The biaxial strain in the (0001) plane at which Si4SnC5 (P3m1) attains a chosen band gap

Here the question is at which biaxial strain in the (0001) plane the band gap of Si4SnC5 (P3m1) comes to 0.94 eV (within 0.02 eV). Calculations with LDA in GPAW provide the answer. All structures were taken from an earlier relaxation with PBEsol. Runs are available at -0.75, 0, +0.75 and +1.5 % and at no other settings.

The first run, at 0 %, gives 0.81 eV. That falls short of the target. To find out which way the setting should move, we ran a second calculation at +0.75 %, which gives 0.89 eV. From a straight line through the last pair of results, the target should be reached near +1.22 %. The nearest setting available to us is +1.5 %, and it yields 0.97 eV. The search ends without a match. Settings +0.75 % and +1.5 % are neighbours, and their results bracket the target of 0.94 eV without either falling within the tolerance. The closest is +1.5 %, with 0.97 eV. Interpolating linearly between them puts the target at roughly +1.22 %.